For GaCuTe2 (I-42d), the strain along [110] under uniaxial stress is varied until the calculated volume per atom equals 26.700 Å³ within 0.009 Å³. All runs use PBEsol in the unnamed code. Calculations are available only at the settings -0.5, 0, +0.5 and +1 %.

The first run, at +1 %, gives 26.869 Å³. The value so far is too high. Since stretching a crystal usually gives it more volume, the next run used 0 %, which gave 26.756 Å³. A straight line through the last two runs reaches the target at about -0.50 %. The nearest available setting is -0.5 %, which gives 26.697 Å³. That result is within the tolerance, and the search is complete after three runs.

For reference, the runs described above are given below in the order in which they were made.

```
strain (%)  volume per atom (Å³)
1                         26.869
0                         26.756
-0.5                      26.697
```